### Selection of crystals that contain iron with a given density of states near the Fermi level

We search 11 crystals that contain iron for a density of states near the Fermi level of 0.85 states/eV per atom, within 0.02 states/eV per atom, calculating one candidate at a time with revPBE in SIESTA 5.4.2. The structures used here had been relaxed with PBE in a previous step.

The mean atomic mass of each candidate is already known and is listed below.

<table>
<tr><th>candidate</th><th>structure</th><th>mean atomic mass (u)</th></tr>
<tr><td>FeCoNi2</td><td>F-43m</td><td>58.04</td></tr>
<tr><td>Fe3CoB4</td><td>Imm2</td><td>33.71</td></tr>
<tr><td>Ti2FeSnC</td><td>P4/mmm</td><td>56.46</td></tr>
<tr><td>Sc2MnFeO6</td><td>R3</td><td>29.67</td></tr>
<tr><td>FePdPt</td><td>P3m1</td><td>119.12</td></tr>
<tr><td>CrFeB2</td><td>I4_1md</td><td>32.37</td></tr>
<tr><td>Fe3Co2Ni</td><td>P4/mmm</td><td>57.35</td></tr>
<tr><td>AlFe2B2</td><td>Cmmm</td><td>32.06</td></tr>
<tr><td>Fe3PdN</td><td>Pm-3m</td><td>57.59</td></tr>
<tr><td>Cr2FeSnC</td><td>P4/mmm</td><td>58.11</td></tr>
<tr><td>MnIn2FeO6</td><td>R3</td><td>43.64</td></tr>
</table>

For crystals that contain iron, earlier results indicate that the density of states near the Fermi level is mostly higher where the mean atomic mass is higher. The choice of candidates follows this. Starting with Fe3CoB4, the result is 0.52 states/eV per atom. This is too low, so a crystal with a higher mean atomic mass is next: FeCoNi2, with a mean atomic mass of 58.04 u. It gives 1.13 states/eV per atom. A linear estimate from the last two results places the target near a mean atomic mass of 46.87 u. The closest remaining candidate is MnIn2FeO6, at 43.64 u, with 0.62 states/eV per atom. From a straight line through the two latest results, the target corresponds to a mean atomic mass of roughly 50.13 u. Among the remaining crystals, Ti2FeSnC (56.46 u) is closest. Its result is 0.96 states/eV per atom. After four runs, the search was closed without finding the sought crystal. The results indicate that a match requires mean atomic mass from 43.64 u to 56.46 u. None of the candidates not yet computed lies within these bounds. The best result was 0.96 states/eV per atom, obtained for Ti2FeSnC.